Cd5Te3Se2 (I-4m2): matching a target minimum direct gap by adjusting the pressure

The question here is at which pressure the minimum direct gap of Cd5Te3Se2 (I-4m2) reaches 0.59 eV, within 0.01 eV. We answer it with PBE calculations in VASP 6.6.1. Runs can be done at 0, 1, 2, 3 and 4 GPa, but not at any setting in between or beyond.

At 0 GPa, the first result is 0.43 eV. The first run used the setting at one end of the range, and its value came out too low. That leaves only settings on one side, so the next run uses 1 GPa. It gives 0.49 eV. A linear estimate from the last two runs points to about 2.7 GPa. We use 3 GPa, the nearest setting we can run, and obtain 0.59 eV. That meets the target of 0.59 eV. The search is complete after three runs.

The table below lists every run described above, in the order in which they were made.

```
pressure (GPa)	minimum direct gap (eV)
0	0.43
1	0.49
3	0.59
```